Screening crystals of space group P3m1 by transverse speed of sound

Which of these 12 crystals of space group P3m1 reaches a transverse speed of sound of 2.03 km/s, to within 0.08 km/s? To find out, we run MACE-MPA-0 calculations in MACE 0.3.16, one crystal after another.

The table below lists the mean nearest-neighbour distance of each candidate, taken from earlier calculations.

| candidate | mean nearest-neighbour distance (Å) |
|---|---|
| FeMoAsP | 2.3492 |
| CoNiIrSi6 | 2.3365 |
| CrWMoN3 | 2.1214 |
| Si7C5 | 1.8588 |
| TiMoCN | 2.1575 |
| ScAlO3 | 1.8927 |
| ZnBe3Se2S2 | 2.1827 |
| MgCdHg8Se10 | 2.6992 |
| NiSiN2 | 1.7847 |
| AlIn2As3 | 2.5690 |
| TiTa2SiC4 | 1.9906 |
| NbVC | 2.0943 |

Among crystals of space group P3m1, a larger mean nearest-neighbour distance has mostly gone with a lower transverse speed of sound in earlier results, and the search uses this to choose candidates. For ScAlO3, the first candidate, we get 3.89 km/s. Too high, so we pick a candidate with a larger mean nearest-neighbour distance. FeMoAsP has 2.3492 Å and gives 3.47 km/s. We need to come down, so we try MgCdHg8Se10, whose mean nearest-neighbour distance of 2.6992 Å is larger. The calculation gives 1.37 km/s. A straight line through the last two results puts the target at a mean nearest-neighbour distance of about 2.5892 Å. Of the candidates left, AlIn2As3 comes nearest with 2.5690 Å, and it gives 2.17 km/s. Summary of the search: the results so far, together with the rule that steered it, place the wanted mean nearest-neighbour distance between 2.5690 Å and 2.6992 Å. None of the candidates left untried falls within those bounds, so the search ends with no match. The closest value came from AlIn2As3, at 2.17 km/s.